The question is which of 9 crystals of space group R3 has a Young's modulus of 55.38 GPa, to within 9.00 GPa. The Young's modulus is calculated for one candidate at a time with PBEsol in the unnamed plane-wave code. From earlier work, the volume per atom of each candidate is as follows.

| candidate | volume per atom (Å³) |
|---|---|
| AlGaIn2Se6 | 23.08 |
| LuY3O6 | 14.06 |
| TaWMoP3 | 14.60 |
| MgZnSn2O6 | 11.38 |
| Mg2HfGeSe6 | 23.10 |
| AlGa5N6 | 11.22 |
| Si13C | 18.23 |
| ScFeBi2O6 | 12.92 |
| HfTiZn2O6 | 10.79 |

Previous results suggest that, for crystals of space group R3, the Young's modulus is mostly lower where the volume per atom is larger. Candidates are picked with this in mind.

Starting with LuY3O6: 173.79 GPa. That is too high, so a crystal with a larger volume per atom is next: Si13C, whose volume per atom is 18.23 Å³. It gives 167.97 GPa. Too high. Moving to a larger volume per atom, we try Mg2HfGeSe6 (23.10 Å³), which gives 55.72 GPa. This crystal meets the target of 55.38 GPa, so no further candidates need checking.